The search concerns 14 crystals that contain germanium. The aim is to find one with a volume per atom of 10.9 Å³ ± 0.7 Å³, calculating the candidates one at a time with r2SCAN+D3(BJ) in VASP.

The table gives the known mean atomic mass for every candidate.

| candidate | mean atomic mass (u) |
|---|---|
| GeSnSe4 (P2/m) | 85 |
| MgGeAs2 (I-42d) | 62 |
| CsLaGe2O6 (P4/mmm) | 51 |
| In2Ge2O7 (Fd-3m) | 44 |
| CaGeH6 (R-3) | 15 |
| ZnGeCl6 (C2) | 44 |
| GeSiC2 (P3m1) | 31 |
| GeAs (C2/m) | 74 |
| GaInGe2Te6 (P312) | 110 |
| GeTeSe (P3m1) | 93 |
| Si3GeO8 (P3) | 24 |
| GeSn2Se6 (P-31m) | 87 |
| MgGeN2 (P3m1) | 31 |
| CrGeTe3 (R-3) | 101 |

Previous results for crystals that contain germanium relate the two properties. Those with a higher mean atomic mass mostly have a larger volume per atom, and this directs the choice.

For the first candidate, GeTeSe, the calculated volume per atom is 25.5 Å³. Since the value is too high, the search moves to a lower mean atomic mass. GeSiC2, with 31 u, gives 11.1 Å³. This crystal fulfils the condition. The search ends after two runs.